Screening crystals of space group P6_3mc for a target volume per atom

The aim is to find which of 12 crystals of space group P6_3mc has a volume per atom of 32.8 Å³, within 0.8 Å³. The volume per atom is calculated with r2SCAN+rVV10 in VASP 6.6.1, one candidate at a time.

For all candidates, the mean atomic mass is known in advance, as shown below.

```
candidate  mean atomic mass (u)
WSeS                      98.29
GaInS2                    62.17
YTeCl                     83.99
MoSeS                     68.99
TaBiC2                   103.49
BiTeCl                   124.01
TaBC2                     53.95
VGaC2                     36.17
MnTe2                    103.38
GaInTe2                  109.94
PbTe                     167.40
MoTeSe                   100.84
```

Among crystals of space group P6_3mc, a higher mean atomic mass has mostly gone together with a larger volume per atom in earlier results, and the search uses this as a guide.

1. For WSeS, the first candidate, the result is 19.4 Å³.
2. As the result falls short of the target, we turn to a crystal with a higher mean atomic mass, namely PbTe (167.40 u), which yields 37.1 Å³.
3. The result lies above the target, so the next choice is BiTeCl, with a lower mean atomic mass of 124.01 u. This gives 33.1 Å³.

Its result matches the target of 32.8 Å³ within the tolerance, so the search stops after three runs with this crystal.